Tuning the minimum direct gap of Si2GeSnO8 (P2/m) through the biaxial strain in the (001) plane

Calculations with LDA in SIESTA locate the biaxial strain in the (001) plane at which the minimum direct gap of Si2GeSnO8 (P2/m) comes to 2.090 eV, accepting a deviation of 0.020 eV. All crystal structures are relaxed beforehand with PBEsol. We compute this quantity only at -0.75, 0, +0.75 and +1.5 %.

The first run, at 0 %, gives 2.215 eV.

This is too high, and a single run does not show which way to go, so we add a second run at +1.5 %, which gives 2.034 eV.

From a linear estimate, the target lies at about +1.04 %. The nearest setting we can use is +0.75 %, and it yields 2.121 eV.

The search ends without a match. Setting +0.75 % gives the closest result, 2.121 eV, while the target of 2.090 eV falls between the values for +0.75 % and +1.5 %. Interpolating linearly, we estimate that the target corresponds to about +1.02 %.

We summarize all of these runs below, in the order in which they were made.

| strain (%) | minimum direct gap (eV) |
|---|---|
| 0 | 2.215 |
| 1.5 | 2.034 |
| 0.75 | 2.121 |